## Choosing the pressure at which Pt (fcc) attains a required Fermi velocity

For Pt (fcc), which pressure gives a Fermi velocity of 4.58 ×10⁵ m/s, within 0.02 ×10⁵ m/s? We answer this with calculations in VASP 6.6.1, using LDA. Runs are possible at 0, 5, 10 and 20 GPa and at no other settings.

The search starts at 0 GPa. The result there is 4.47 ×10⁵ m/s. With the first run already at an end of the range and its value too low, there was just one direction left to go. Moving that way to 10 GPa gave 4.68 ×10⁵ m/s.

A linear estimate from the last two runs puts the target at roughly 5.2 GPa. We therefore run at 5 GPa, the closest available setting, and obtain 4.58 ×10⁵ m/s. This is within the tolerance of the target, and the search is complete.